**Biaxial strain in the (0001) plane required for a target volume per atom in CdCO3 (R-3c)**

This memo describes a search for the biaxial strain in the (0001) plane at which CdCO3 (R-3c) has a volume per atom of 11.99 Å³, within 0.02 Å³. Each run is a calculation with rVV10 in Quantum ESPRESSO 7.5. Only the settings 0, +1.5, +3 and +4.5 % can be used for the calculations.

A first run at +3 % gives 12.02 Å³. The value so far is too high. Since stretching a crystal usually gives it more volume, the next run moves to +1.5 %, which gives 11.94 Å³. No available setting meets the tolerance. The target of 11.99 Å³ lies between the results for the neighbouring settings +1.5 % and +3 %, but neither result is close enough. The nearer one is +3 %, at 12.02 Å³. A straight line between the two results reaches 11.99 Å³ at about +2.4 %.